This search goes through 11 crystals that contain magnesium looking for a longitudinal speed of sound of 6.167 km/s within 0.090 km/s. The longitudinal speed of sound of each candidate comes from a separate vdW-DF-cx calculation in SIESTA. To guide the choice, here is the known mean atomic mass of each candidate.

```
candidate     structure  mean atomic mass (u)
LiMgSb     half-Heusler                 51.00
CaMgGe     half-Heusler                 45.67
Mg2Ge      antifluorite                 40.41
Mg2Sn      antifluorite                 55.77
MgHgS2              R3m                 72.25
LiMgAl     half-Heusler                 19.41
MgS              P6_3mc                 28.18
MgCdGe2P4           I-4                 50.73
Mg2Si      antifluorite                 25.56
SrMgGe     half-Heusler                 61.52
Mg2Pb      antifluorite                 85.27
```

For crystals that contain magnesium, earlier calculations suggest that as mean atomic mass rises, longitudinal speed of sound tends to fall. The choice of the next candidate follows this trend.

First up is Mg2Pb. The calculation gives a longitudinal speed of sound of 3.821 km/s. Below target. Going to a lower mean atomic mass, we calculate CaMgGe (45.67 u) and get 5.198 km/s. The result is below the target. Next is MgS, whose mean atomic mass is lower at 28.18 u, and it comes out at 6.226 km/s. The result lies within the tolerance, which makes this crystal the answer.